A sequence of runs with PBEsol in VASP is carried out to identify the share of B replaced by Al at which the volume per atom of BSb (zinc blende) equals 22.1 Å³ within 0.5 Å³. The settings considered here are restricted to 0, 25, 50, 75 and 100 %.

Starting at 0 %, the calculation gives 17.9 Å³. The first calculation used the setting at one end of the range and gave a value below the target. The search was accordingly restricted to the remaining side, where 50 % yielded 23.3 Å³. With the target lying between the values at 0 % and 50 %, the next calculation is performed at 25 % and results in 20.7 Å³. None of the available settings reproduces 22.1 Å³ within the tolerance. It lies between the values for the adjacent settings 25 % and 50 %, of which 50 % is the closer, with 23.3 Å³. A straight line through both results reaches the target at approximately 38 %.

In the table below, the runs are reproduced in the order in which they were made.

```
share replaced (%)  volume per atom (Å³)
0                                   17.9
50                                  23.3
25                                  20.7
```